### Minimum optical phonon frequency of Mg3ZnO4 (Cmmm) as a function of biaxial strain in the (001) plane

Target: a minimum optical phonon frequency of 147.8 cm⁻¹ (tolerance 0.8 cm⁻¹) for Mg3ZnO4 (Cmmm), adjusted through the biaxial strain in the (001) plane. Method: PBE, the unnamed code. The computed settings are restricted to -1.2, 0, +1.2 and +2.4 %.

The first run, at 0 %, gives 142.8 cm⁻¹. The result lies below the target. A second run at +1.2 %, needed to establish the direction, gives 137.7 cm⁻¹.

A linear estimate based on the last two runs gives about -1.2 %. Of the available settings, -1.2 % is closest. It yields 147.3 cm⁻¹. The result agrees with the target of 147.8 cm⁻¹ within the tolerance, so no further runs were made.